Target elastic constant C11 in crystals that contain oxygen

The task is to find, among 10 crystals that contain oxygen, one with an elastic constant C11 of 391 GPa, within 10 GPa. Candidates are calculated one by one with rigid-ion Morse in LAMMPS 22 Jul 2025.

Earlier calculations give the volume per atom for each candidate. The values are listed below.

<table>
<tr><th>candidate</th><th>volume per atom (Å³)</th></tr>
<tr><td>ZnGeO3 (R-3)</td><td>9.7</td></tr>
<tr><td>SrZnSn2O6 (P4/mmm)</td><td>13.2</td></tr>
<tr><td>CaZr2ZnO6 (P4/mmm)</td><td>14.0</td></tr>
<tr><td>Ca3ZnO4 (Pm-3m)</td><td>12.8</td></tr>
<tr><td>SrGeO3 (cubic perovskite)</td><td>11.2</td></tr>
<tr><td>BaO (NiAs type)</td><td>20.9</td></tr>
<tr><td>BaSrZr2O6 (I-42m)</td><td>14.5</td></tr>
<tr><td>ZnCoO2 (P3m1)</td><td>11.8</td></tr>
<tr><td>Sr2CaO3 (P-3m1)</td><td>15.8</td></tr>
<tr><td>LiScO2 (P4_12_12)</td><td>13.5</td></tr>
</table>

Earlier work on crystals that contain oxygen links volume per atom to elastic constant C11. A larger volume per atom mostly comes with a lower elastic constant C11. The choice of candidates follows this. Sr2CaO3 is calculated first and gives 147 GPa. The value falls short. A smaller volume per atom should help, so ZnGeO3 (9.7 Å³) is next. It gives 388 GPa. This crystal is the one we were looking for. The search ends after two runs.